Which biaxial strain in the (010) plane puts the strain normal to the plane of WMo3S8 (Imm2) where we want it

We want the biaxial strain in the (010) plane at which WMo3S8 (Imm2) has a strain normal to the plane of -0.851 %, give or take 0.080 %. The runs below use PET-OMat-S+D3(BJ) in UPET. The settings available are -2, -1, +1 and +2 %. No other values can be run.

At +1 % the result is -0.389 %. The value so far is too high. Since a crystal that is stretched in a plane usually gets thinner across it, the next setting to try is +2 %, and that gives -0.813 %. The result is within the tolerance around the target, which ends the search after two runs.